**A target ionisation energy among films that contain silicon**

Which of 8 films that contain silicon has an ionisation energy of 5.32 eV, within 0.06 eV, is determined by calculating the ionisation energy for one candidate at a time with r2SCAN+D3(BJ) in GPAW 26.7.0. All structures had previously been relaxed using PBEsol.

The band gap of each candidate is known from earlier calculations and is listed below.

```
candidate       crystal structure             film  band gap (eV)
GeSiC2(11-20)                 R3m  9.5 Å, H-capped           2.50
SiGeSn2(11-20)                R3m  4.3 Å, H-capped           2.02
Si3N4(0001)                P6_3/m            5.8 Å           2.84
BeSiP2(11-20)                 R3m           10.8 Å           0.36
SrSi2(11-20)                 R-3m            5.8 Å           0.19
Si2Sn(11-20)                 P3m1  6.2 Å, H-capped           1.69
SiC(110)              zinc blende  7.7 Å, H-capped           2.47
SiGeO4(100)                  P2_1            4.4 Å           4.99
```

For films that contain silicon, earlier results indicate that the ionisation energy is mostly higher where the band gap is larger. Candidates are chosen accordingly.

For Si3N4(0001), the first candidate, an ionisation energy of 6.42 eV is obtained.

With the result too high, SiGeSn2(11-20) is calculated next, as its band gap of 2.02 eV is smaller. The value obtained is 5.07 eV.

By linear estimate, the target corresponds to a band gap of about 2.17 eV. The next candidate is therefore SiC(110), whose band gap is 2.47 eV. It gives 5.33 eV.

This is the crystal that was looked for. The search is concluded after three runs.